# Screening crystals of space group I4/mmm for a given bulk modulus

Question: which of 11 crystals of space group I4/mmm has a bulk modulus of 280 GPa, within 7 GPa? The bulk modulus is calculated with PET-OMat-S in UPET, one candidate at a time.

Known mean nearest-neighbour distance, taken from earlier calculations, per candidate:

| candidate | mean nearest-neighbour distance (Å) |
|---|---|
| ZrHf2TiN4 | 2.226 |
| InNi2Cu | 2.618 |
| MnFeNi2 | 2.516 |
| CoSi2 | 2.365 |
| Al2Ru | 2.607 |
| Ti3Ga | 2.770 |
| TaNbGe | 2.677 |
| Nb2VCN2 | 2.114 |
| Ta3Nb4N7 | 2.196 |
| TaAl3 | 2.733 |
| CoCu2 | 2.488 |

For crystals of space group I4/mmm, earlier results indicate that the bulk modulus is mostly lower where the mean nearest-neighbour distance is larger. The search uses this to decide which candidate to try.

The search starts with TaAl3. The result is 130 GPa.

This is too low. The next candidate is Ta3Nb4N7, whose mean nearest-neighbour distance is smaller, at 2.196 Å. It gives 300 GPa.

A straight line through the last two points meets the target near a mean nearest-neighbour distance of 2.259 Å. Among those left, ZrHf2TiN4 is nearest with 2.226 Å. Its result is 252 GPa.

Status: no match. Expected mean nearest-neighbour distance range: 2.196 Å to 2.226 Å, from the results so far and the search rule. Untried candidates in this range: none. Closest result: Ta3Nb4N7, with 300 GPa.